We searched for the pressure that brings the density of Ga4Cl7 (R-3m) to 3.786 g/cm³ within 0.040 g/cm³, calculating each setting with PBEsol in VASP. Calculations are available only at 0, 2, 4 and 6 GPa, so the answer is limited to these settings.

We started at 0 GPa, which gives 3.082 g/cm³. Given that pressure raises the density, a value that is too low points toward 2 GPa, and the run there gave 3.411 g/cm³.

A linear estimate from the last two runs points to about 4.3 GPa. We used 4 GPa, as near to this as possible, and found 3.628 g/cm³. From a straight line through the two latest points, the target should lie at about 5.5 GPa. The closest setting, 6 GPa, gives 3.797 g/cm³. The target, 3.786 g/cm³, is thus reached within the tolerance after four runs, and the search ends.